## PdTe2 (CdI2 type): finding the pressure that gives the wanted lattice parameter c

We want the lattice parameter c of PdTe2 (CdI2 type) to be 4.95 Å, give or take 0.02 Å. The setting we change is the pressure. Each run is an r2SCAN calculation in VASP. Keep the available settings in mind. They are 0, 2, 4 and 8 GPa, and nothing in between.

Our first setting is 0 GPa. It gives 5.25 Å. The last value was too high. Since pressure usually shortens the lattice parameters, the right move is toward 2 GPa. The result there is 5.13 Å. Using a straight line through the last two runs, we expect the target near 5.0 GPa. The closest setting is 4 GPa, and it gives 5.05 Å. A straight line through the last two runs reaches the target at about 6.5 GPa. The nearest available setting is 8 GPa. It gives 4.94 Å. That falls within the tolerance. We are done after four runs.